# Targeting a prescribed lattice parameter a of Li3SeS2 (P4/mmm) via the pressure

At which pressure does Li3SeS2 (P4/mmm) attain a lattice parameter a of 2.7483 Å (tolerance 0.0070 Å)? This is addressed with PBE calculations performed in Quantum ESPRESSO. Calculations are available only at the following settings: 0, 5, 10, 15 and 20 GPa.

An initial run at 0 GPa gives 2.9490 Å. The current value is too high. Since pressure usually shortens the lattice parameters, the next run uses 10 GPa and gives 2.8138 Å. Taking the last two results as linear gives about 14.8 GPa for the target. The nearest available setting is 15 GPa, with 2.7695 Å. The change was in the right direction but insufficient. Continuing to 20 GPa gives 2.7326 Å. The search terminates with no qualifying setting. Between the neighbouring settings 15 GPa and 20 GPa the result crosses the target of 2.7483 Å, but both values miss it by more than the tolerance. 20 GPa comes closest with 2.7326 Å, and linear interpolation locates the target at roughly 17.9 GPa.